**Searching crystals that contain antimony for a target mean nearest-neighbour distance**

We want a crystal with a mean nearest-neighbour distance of 2.6583 Å, give or take 0.0200 Å, from a set of 10 crystals that contain antimony. Each candidate gets its own rev-vdW-DF2 calculation in VASP.

The mean atomic mass of each candidate is known in advance and listed here.

```
candidate      structure  mean atomic mass (u)
Bi2Sb2TeSe3S2         Cm                109.01
GePbSbAs             R3m                119.13
Bi3SbTe6             R3m                151.43
La2BeSb2Te         P-6m2                109.66
GeSb2S4              R3m                 63.48
Bi3SbSe4S2            Cm                112.87
Ge2Bi3SbTe8           Pm                136.77
Sb2AsTeSe           C2/m                105.00
Sb2S3               C2/m                 67.94
AlAgSb2S5           P3m1                 59.85
```

For crystals that contain antimony, the mean atomic mass and the mean nearest-neighbour distance have mostly risen together in earlier results. So we pick candidates with that in mind.

For La2BeSb2Te, the first candidate, the calculation gives 2.7557 Å.

That is above the target. A crystal with a lower mean atomic mass should help, so Sb2AsTeSe (105.00 u) is next, giving 2.7148 Å.

That is too high, so next is a crystal with a lower mean atomic mass. This is GeSb2S4, at 63.48 u, and it gives 2.6609 Å.

This is the crystal we were looking for, so the search stops here.